The task is to pick out, from 11 crystals that contain manganese, a crystal whose Fermi velocity is 2.8 ×10⁵ m/s within 0.2 ×10⁵ m/s. Candidates are run one after another with PBE in CP2K. The crystal structures used here come from relaxations done with PBEsol. Candidates with their known mean atomic mass:

| candidate | mean atomic mass (u) |
|---|---|
| VMn (WC type) | 53 |
| Mn2AlAu (Pmmm) | 83 |
| MnGaNi2 (Heusler) | 61 |
| MnGaAgPt (F-43m) | 107 |
| MnW (Cmmm) | 119 |
| MnAgPtSn (F-43m) | 119 |
| MnAgPtPb (F-43m) | 141 |
| MnFeCoGe (F-43m) | 61 |
| MnCrTe2 (P-3m1) | 91 |
| MnCo (WC type) | 57 |
| MnPtSb (half-Heusler) | 124 |

Guide for the search: among crystals that contain manganese, the mean atomic mass and the Fermi velocity have mostly risen together in earlier results, a higher mean atomic mass going with a higher Fermi velocity.

Started with MnGaAgPt. Its Fermi velocity comes out at 6.9 ×10⁵ m/s.

Going to a lower mean atomic mass because the value is too high: VMn, mean atomic mass 53 u, result 2.9 ×10⁵ m/s.

This is the crystal sought (target 2.8 ×10⁵ m/s). Search stopped after two runs.